Among 14 films with (110) faces, one with an ionisation energy of 7.8 eV (tolerance 0.2 eV) is sought. The ionisation energy is calculated candidate by candidate using HSE06@PBE in GPAW. The crystal structures were relaxed beforehand with PBE. The band gap of each candidate, known from earlier calculations, is listed below.

```
candidate	crystal structure	film	band gap (eV)
NaS2(110)	I-42d	3.4 Å	3.44
LiAgF2(110)	I-42d	7.3 Å	3.79
Ta2O5(110)	Cmmm	14.9 Å	4.13
NbN(110)	I4_1md	7.2 Å	0.45
Cs2SnI4Br2(110)	Imm2	13.7 Å	1.49
SnSiO4(110)	I4_1/amd	7.0 Å	3.33
SnSe2(110)	I-42d	22.3 Å	1.96
AlP(110)	zinc blende	7.8 Å	2.18
B3AsP2(110)	–	10 Å, As at the surface	1.29
AlSb(110)	zinc blende	11.0 Å	1.14
ZnSe(110)	zinc blende	8.1 Å	2.76
GeO2(110)	rutile	9.5 Å	2.81
Ca3BN3(110)	P4/mmm	5.1 Å	1.89
HfSiO4(110)	F-43m	8.7 Å	2.46
```

In earlier results for films with (110) faces, those with a larger band gap have mostly had a higher ionisation energy. This trend, which holds for films with (110) faces, is used to guide the choice.

NbN(110) is tried first and gives 2.8 eV. As the result is too low, the search moves to a larger band gap, choosing NaS2(110) (3.44 eV). This gives 6.0 eV. The value is below the target. The next candidate has a larger band gap: Ta2O5(110), at 4.13 eV, which gives 7.7 eV. This is the crystal being sought, so the search ends here.